We sought the pressure at which the volume per atom of Sc2SeO2 (I4/mmm) reaches 14.4 Å³, within 0.1 Å³, using WC calculations in GPAW. Only the settings 0, 3, 6 and 9 GPa are accessible in the present set of runs.

The first run, at 9 GPa, gives 13.4 Å³. At this stage the result was too low. It is known that pressure lowers the volume per atom, so 3 GPa was chosen next, giving 14.0 Å³. A straight line through the last two runs reaches the target at about -1.0 GPa. The nearest available setting, 0 GPa, gives 14.4 Å³. No further settings were tried, as this value falls within the tolerance. The search thus required three runs.